This section searches 10 crystals that contain hydrogen for a band gap of 5.117 eV, within 0.200 eV. Calculations are done individually with GPAW, using HSE06@PBE. Geometry relaxation had been carried out with PBE+D3(BJ) and was not repeated here.

The table below gives the mean atomic mass for each candidate.

| candidate | structure | mean atomic mass (u) |
|---|---|---|
| H3OF | Pnma | 7.60 |
| CdPtH6 | R-3m | 39.19 |
| AlH3O3 | P2_1/c | 11.14 |
| AgAsH4O4 | P2/m | 25.08 |
| LiH2N | P-42_1m | 5.74 |
| H2O | Cmc2_1 | 6.00 |
| LiH2N | P4_2/ncm | 5.74 |
| AsH4F | P6_3mc | 16.33 |
| K2CaH2I2 | P4/mmm | 53.44 |
| Rb5PH2 | P4/mmm | 57.54 |

Earlier results show that band gaps of crystals that contain hydrogen mostly fall as their mean atomic masses rise. The choice of candidates follows this.

1. Starting with Rb5PH2, the result is 0.998 eV.
2. Too low. Moving to a lower mean atomic mass, the next run is AsH4F (mean atomic mass 16.33 u), with a result of 5.907 eV.
3. Fitting a straight line to the last two points, the target corresponds to a mean atomic mass near 22.96 u. AgAsH4O4, at 25.08 u, is the nearest candidate left and yields 2.373 eV.

The search terminates here, after three runs, with no crystal found. The current results, read against the search rule, indicate a mean atomic mass between 16.33 u and 25.08 u for the wanted crystal. No remaining candidate has a mean atomic mass within these limits. The closest computed value was 5.907 eV, for AsH4F.